Finding the right share of Se replaced by Br for a target distance to the site's neighbours of TeSe5 (P1)

Using PBEsol in GPAW, we search for the share of Se replaced by Br that gives TeSe5 (P1) a distance to the site's neighbours of 2.4461 Å, within a tolerance of 0.0200 Å. In this set of calculations, runs are possible at 0, 4, 10 and 20 % and nowhere in between.

At 10 %, the first result is 2.9138 Å. The value is too high, and one run alone does not show the direction, so we add a run at 20 %. Result: 2.9353 Å. The value moved away from the target, so the next run is at 4 %, in the opposite direction, giving 2.8179 Å. Closer, but short of the target, so the next run is at 0 %, a bit further. Result: 2.4571 Å. This lands close enough to 2.4461 Å, and we stop.